The aim here is to find the pressure for which AlN (wurtzite) has a transverse speed of sound of 6.027 km/s, within 0.010 km/s, using PBEsol calculations in Quantum ESPRESSO. Runs are limited to 0, 5, 10, 15 and 20 GPa, and no intermediate settings are available.

Starting at 0 GPa, we obtain 6.061 km/s.

A value that is too high at the outermost setting leaves only one direction for the search. The next run therefore used 5 GPa, and the value obtained was 5.995 km/s.

The target of 6.027 km/s falls between the results obtained for 0 GPa and 5 GPa, two adjacent settings, and both miss it by more than the tolerance. The search therefore ends with 5 GPa as the closest setting, at 5.995 km/s. A straight line through the two results reaches the target near 2.6 GPa.